## Screening crystals of four elements for a specified band gap

This record addresses the following question: which of 8 crystals of four elements has a band gap of 5.9 eV, within 0.1 eV? The band gap is calculated for one candidate at a time with G0W0@PBE in VASP 6.6.1. The geometries used here were obtained from an earlier relaxation with PBEsol. Listed below is the mean atomic mass of each candidate, which is known beforehand.

| candidate | mean atomic mass (u) |
|---|---|
| Ba2ZrHfO6 (Fm-3m) | 64.04 |
| MgZnCd2S4 (P3m1) | 55.34 |
| Sc2AlGaS6 (Cm) | 37.90 |
| Ba2TaBiO6 (R-3) | 76.06 |
| GaPN2O (Cm) | 28.94 |
| LaAl2GaO6 (R3) | 35.86 |
| Y2AlInN4 (P3m1) | 46.96 |
| Li6IBrCl4 (Cmmm) | 32.52 |

Earlier results for crystals of four elements show that those with a higher mean atomic mass mostly have a smaller band gap. This guides the choice of the next candidate.

Calculated first, Ba2ZrHfO6 has a band gap of 4.8 eV.

Too low, so the search moves to a lower mean atomic mass. MgZnCd2S4, with 55.34 u, gives 2.6 eV.

For MgZnCd2S4, the value departed from the target against expectation, which indicates that the mean atomic mass is not the only relevant factor. Since the result is below target, GaPN2O is chosen for its lower mean atomic mass of 28.94 u. It gives 5.9 eV.

With this result the target of 5.9 eV is met within the tolerance, and this crystal is therefore the answer.